Calculations with PBE in GPAW 26.7.0 are used to find out which thickness of a film with (010) faces brings the electron affinity of MgZnCd2Te4 (Cm) to 3.738 eV, to within 0.020 eV. No settings other than 4.6, 6.9, 9.2 and 11.5 Å can be used in the calculations.

Starting at 4.6 Å, the calculated value is 3.336 eV.

Since the first result was too low and it came from the setting at the very end of the range, the search had to move in the only direction left. This led to 6.9 Å, which gave 3.675 eV.

The change went the right way without reaching the target. Going further, to 11.5 Å, gives 3.816 eV.

With the target between the results for 6.9 Å and 11.5 Å, the setting 9.2 Å is tried next. It gives 3.745 eV.

With 3.745 eV at 9.2 Å, the target is met, and the search ends after four runs.